A search was made among 11 crystals of space group I-4m2 for a minimum optical phonon frequency of 46 cm⁻¹, within 2 cm⁻¹, with each candidate calculated in turn using PBEsol in GPAW. The following table gives the mean atomic mass of each candidate, which was known before the search began.

```
candidate   mean atomic mass (u)
GaIn2SbAs2                 95.16
Zn2HgSe2S                  86.89
Cd2PbSe3                  111.49
In3AsP2                    80.22
Mg3SeS2                    36.00
Ga2InAs3                   79.84
Mg3TeSe2                   59.74
Al2InAs2N                  55.44
SiGe5                      65.21
KMnAgS2                    53.21
MgScSe2I                   70.82
```

In earlier results for crystals of space group I-4m2, crystals whose mean atomic mass was higher mostly had a lower minimum optical phonon frequency. Candidates were chosen with this in mind.

The first candidate was Cd2PbSe3, whose minimum optical phonon frequency came out as 19 cm⁻¹.

To raise the result, a candidate with a lower mean atomic mass was selected, namely Ga2InAs3 (79.84 u). It gave 54 cm⁻¹.

A straight line through the last two results put the target at a mean atomic mass of about 87.07 u. Of the candidates left, Zn2HgSe2S came nearest, at 86.89 u, and it gave 30 cm⁻¹.

By a linear estimate from the two latest results, the target corresponds to a mean atomic mass of about 82.19 u. The closest remaining candidate, In3AsP2 at 80.22 u, yielded 53 cm⁻¹.

After four runs, the search was closed without a result. The rule that guided it, applied to the values already obtained, called for a mean atomic mass between 80.22 u and 86.89 u. No candidate that remained untried fell within these bounds, and the nearest value found was 53 cm⁻¹, for In3AsP2.